# Candidates from crystals of three elements with a target mean nearest-neighbour distance

Which of 14 crystals of three elements has a mean nearest-neighbour distance of 2.3983 Å, within 0.0400 Å? The mean nearest-neighbour distance is calculated for one candidate at a time with LDA in GPAW 26.7.0.

The following table gives the known mean atomic mass of every candidate.

| candidate | structure | mean atomic mass (u) |
|---|---|---|
| SrTaO3 | cubic perovskite | 63.3 |
| NiCu3As2 | P-4m2 | 66.5 |
| BaHgBi | P-6m2 | 182.3 |
| Si2GeSn | Cm | 61.9 |
| GaAlAs2 | I-42d | 61.6 |
| Ca2FeH6 | Fm-3m | 15.8 |
| MgSiO3 | R-3c | 20.1 |
| ZnCo2Si | P4/mmm | 52.8 |
| BaFe2S4 | I4/m | 53.9 |
| NaTlF4 | R-3m | 50.6 |
| ScGaNi2 | Heusler | 58.0 |
| ZnCdO2 | R3m | 52.4 |
| Ge2SeS | R-3m | 64.1 |
| ScAlCu2 | Heusler | 49.8 |

Trend from earlier results, limited to crystals of three elements: higher mean atomic mass, mostly larger mean nearest-neighbour distance. Candidates are picked accordingly.

Starting with MgSiO3 gives a mean nearest-neighbour distance of 1.6843 Å. The value is below the target, so NiCu3As2 comes next. Its mean atomic mass, 66.5 u, is higher, and its result is 2.4060 Å. It matches the target of 2.3983 Å. Search complete after two runs.